The task is to find the strain along [001] under uniaxial stress that brings the transverse strain of Ba3HfTi2O9 (Amm2) to 0.368 % within 0.050 %. To this end, calculations were performed with SevenNet-l3i5+D3(BJ) in SevenNet. Runs are possible at -2.4, -1.2, +1.2 and +2.4 % and at no other settings.

The initial run was made at +1.2 % and produced −0.216 %. The value obtained so far is too low. Since a crystal that is stretched in one direction usually shrinks across it, the next run was made at −1.2 %, which gives 0.229 %.

A linear estimate from the last two results places the target at about −1.9 %. The run was made at −2.4 %, the closest setting available, and yielded 0.469 %. The available settings do not permit a result within the tolerance. The results for −2.4 % and −1.2 %, which are adjacent, bracket the target of 0.368 % without either falling inside the tolerance. The setting −2.4 % comes nearest, with 0.469 %, and linear interpolation gives an estimate of about −1.9 % for the target.